The target was a minimum optical phonon frequency of 35.61 cm⁻¹, with a tolerance of 4.00 cm⁻¹, and the candidates were 15 crystals of space group I-4m2. Each run used PET-OMat-S in UPET 0.3.1 and covered a single candidate. From earlier calculations, the bulk modulus was available for all candidates, as shown here.

| candidate | bulk modulus (GPa) |
|---|---|
| Al2InAsP2 | 69.50 |
| TbCoAgB2 | 149.62 |
| AlIn2Sb2P | 47.93 |
| MgCu4O5 | 129.89 |
| LaCoCuSi2 | 110.73 |
| AlB2Sb2P | 85.49 |
| SrNiAgAs2 | 69.20 |
| TiCoNiSi2 | 167.94 |
| VMoC | 214.36 |
| Mg2HgSe2S | 46.69 |
| Ga2InAsP2 | 64.39 |
| AlGa4As3P2 | 66.01 |
| Mg5TeS4 | 48.70 |
| SrZnPdGe2 | 65.07 |
| BaCoCuAs2 | 58.26 |

Among crystals of space group I-4m2, earlier results showed that the minimum optical phonon frequency was mostly higher where the bulk modulus was higher. The search followed this trend.

The search started with TiCoNiSi2. Its minimum optical phonon frequency was 172.36 cm⁻¹.

Being too high, the result led to the choice of Mg2HgSe2S, a crystal with a lower bulk modulus of 46.69 GPa, which yielded 35.25 cm⁻¹.

This crystal fell within the tolerance, so the search was complete after two runs.